**Searching crystals that contain mercury for a chosen shear modulus**

Which of 12 crystals that contain mercury has a shear modulus of 33.5 GPa, within 2.0 GPa? The shear modulus is calculated with LDA in GPAW, one candidate at a time.

Previous work has computed the volume per atom for each candidate. The table collects these values.

```
candidate     structure  volume per atom (Å³)
TaHg3        Cu3Au type                 18.90
HgSe          rock salt                 22.16
BeHgS2            P-4m2                 18.62
ZnHgSeS            P3m1                 22.87
CdHg2S3           I-4m2                 24.38
Hg4Te3S           P-43m                 30.93
MgHgSe2           P-4m2                 26.56
ZnHgTeSe            R3m                 27.22
LuHgSn     half-Heusler                 25.02
NiCu2Hg          P4/mmm                 12.72
Hg2Pd            P4/mmm                 20.90
Sr2Hg            I4/mmm                 35.26
```

For crystals that contain mercury, the volume per atom and the shear modulus tend to move in opposite directions. Earlier results show that a larger volume per atom mostly means a lower shear modulus. The search follows that hint.

First up is CdHg2S3, with a result of 16.8 GPa.

The result falls short. We turn to a crystal with a smaller volume per atom: BeHgS2, at 18.62 Å³. Its result is 32.1 GPa.

This crystal matches 33.5 GPa closely enough. The search is over.